For 12 crystals of space group R-3m I look for a mean nearest-neighbour distance of 2.0990 Å, allowing 0.0300 Å. The mean nearest-neighbour distance is calculated in VASP with PBE, one candidate after another. The mean atomic mass of each candidate is already known and is listed below.

```
candidate	mean atomic mass (u)
Ti5SnN8	33.6
ZrTiO4	33.8
LiAu4	159.0
Sc4In3N7	44.5
Hf5Al2C3	98.2
GeSnO2	55.8
BaSrO2	64.2
VAuO2	70.0
TaVC2	64.0
La2PN	80.7
CdPbS2	95.9
Ge3Sn2	91.1
```

For crystals of space group R-3m, earlier results show that a larger mean nearest-neighbour distance mostly comes with a higher mean atomic mass. This guides my choice among the candidates.

The first candidate is Ti5SnN8, and its mean nearest-neighbour distance comes out as 1.9967 Å. That is too low, so I turn to a crystal with a higher mean atomic mass: Sc4In3N7, whose mean atomic mass is 44.5 u. It gives 2.2846 Å. A linear estimate from the last two results places the target near a mean atomic mass of 37.5 u. The closest remaining candidate is ZrTiO4 (33.8 u). It gives 2.1106 Å. The result 2.1106 Å for ZrTiO4 lies close enough to 2.0990 Å, and I stop here, having made three runs.